Exercise: choosing among crystals that contain fluorine by minimum direct gap

Which of these 11 crystals that contain fluorine reaches a minimum direct gap of 7.1 eV, within 0.2 eV? Candidates are calculated singly with LAK in VASP 6.6.1.

Start from formation energy, known for each candidate from earlier calculations.

| candidate | formation energy (eV/atom) |
|---|---|
| BaZnNF (P4/nmm) | -1.73 |
| ThK2F6 (P-62m) | -4.02 |
| CaHF (half-Heusler) | -2.50 |
| PbBIF4 (F-43m) | -2.46 |
| CsSnF3 (R3c) | -2.79 |
| CsGeF3 (R3c) | -2.72 |
| BaBIF4 (F-43m) | -3.10 |
| LaLuF6 (P2/m) | -4.50 |
| KMgF3 (cubic perovskite) | -3.69 |
| CsMgF3 (cubic perovskite) | -3.55 |
| CsS3F (R3m) | -0.71 |

Earlier results for crystals that contain fluorine show that a higher formation energy mostly goes with a smaller minimum direct gap. This guides the choice.

The first candidate is BaZnNF, with a minimum direct gap of 2.1 eV. Since the value is too low, ThK2F6 follows, its formation energy being lower at -4.02 eV/atom. It yields 7.1 eV. Its value matches 7.1 eV within the tolerance, so this is the crystal looked for.